Progress report: pressure and the lattice parameter a of Ba2FePbO6 (Fm-3m)

This part concerns Ba2FePbO6 (Fm-3m). Using PBEsol+U calculations in VASP 6.6.1, I search for the pressure at which its lattice parameter a is 8.1436 Å, give or take 0.0100 Å. I can only run calculations at the following settings: 0, 3, 6, 9 and 12 GPa.

At 12 GPa I get 8.0065 Å. The value so far was too low. Since pressure usually shortens the lattice parameters, I moved to 6 GPa, on the side this points to, and obtained 8.0967 Å.

A straight line through the last two runs reaches the target at about 2.9 GPa. The nearest available setting is 3 GPa, which gives 8.1477 Å. This result lies within the tolerance, and I ended the search at this point.